We looked for the biaxial strain in the (100) plane that brings the in-plane stress of TiSiO4 (P2) to 1.1 GPa, with a tolerance of 0.1 GPa, using MACE-MPA-0 in MACE. The calculations could be done at -3, -1.5, +1.5 and +3 % only.

We started at -1.5 % and got -0.8 GPa. So far the value is too low. We know that more stretching needs more tensile stress, so the next step was +3 %, which gave 1.4 GPa. The runs at -1.5 % and +3 % enclose the target. At +1.5 %, between them, the result is 0.7 GPa. In the end no setting worked. The settings +1.5 % and +3 % are neighbours, and 1.1 GPa falls between their results, yet both miss the tolerance. The nearest is +3 %, giving 1.4 GPa, and a linear interpolation puts the target at roughly +2.4 %.

The table below lists all the runs described above, in the order in which they were made.

```json
[
  {"strain (%)": -1.5, "in-plane stress (GPa)": -0.8},
  {"strain (%)": 3, "in-plane stress (GPa)": 1.4},
  {"strain (%)": 1.5, "in-plane stress (GPa)": 0.7}
]
```